In this part we want to find the biaxial strain in the (001) plane at which the density of Bi2Sb2Te3S3 (R3m) reaches 6.612 g/cm³, within 0.008 g/cm³. To answer this we ran calculations with SevenNet-0+D3(BJ) in SevenNet 0.13.0. Our choice was restricted to the settings we could actually run, which were 0, +1, +2 and +3 %.

We started at +1 % and got 6.637 g/cm³. So far the value is too high. We know that stretching a crystal usually lowers its density, so the next step was +2 %, which gave 6.597 g/cm³. Neither +1 % nor +2 % gets within the tolerance of the target, even though 6.612 g/cm³ lies between their results and no setting lies between them. The best we have is +2 % at 6.597 g/cm³. Interpolating linearly gives an estimate of about +1.6 %.